The aim is to find which of 12 crystals of space group R-3m that contain nitrogen has a mean nearest-neighbour distance of 1.98 Å to within 0.03 Å. Candidates are taken one at a time and calculated with LDA in Quantum ESPRESSO 7.5. The mean atomic mass is known beforehand for all candidates and is given in the following table.

\begin{tabular}{lr}
\hline
candidate & mean atomic mass (u) \\
\hline
AlSbN2 & 44 \\
HfGe5N8 & 47 \\
SrCN2 & 32 \\
MgSiN2 & 20 \\
Zr2Hf3N5 & 79 \\
Hf5CN4 & 96 \\
ScGaN2 & 36 \\
Zr2Nb3N5 & 53 \\
CdCN2 & 38 \\
ZrNCl & 47 \\
Y2ScInN4 & 49 \\
YGaN2 & 47 \\
\hline
\end{tabular}

Earlier results for crystals of space group R-3m that contain nitrogen show that those with a higher mean atomic mass mostly also have a larger mean nearest-neighbour distance. We used this to guide the choice of candidates.

First we calculate ScGaN2 and obtain 2.14 Å. Too high, so we move to a lower mean atomic mass. The candidate MgSiN2 has 20 u and gives 1.97 Å. This is within the tolerance of the target value, so this crystal is the one we wanted and no further candidates need to be checked.